## Following the mean nearest-neighbour distance of Ga3In2As5 (R3m) as the biaxial strain in the (0001) plane changes, up to the target value

Using PET-OMat-S in UPET 0.3.1, we look for the biaxial strain in the (0001) plane that brings the mean nearest-neighbour distance of Ga3In2As5 (R3m) to 2.530 Å, within 0.001 Å. What we have to work with is a fixed set of settings, namely -2, -1, 0, +1 and +2 %.

Our opening run at 0 % yields 2.537 Å.
What we have so far is too high. Physics helps here: stretching a crystal usually moves its atoms apart. Following that, the next setting is −1 %, and it gives 2.530 Å.
That is close enough, and with two runs made the search is finished.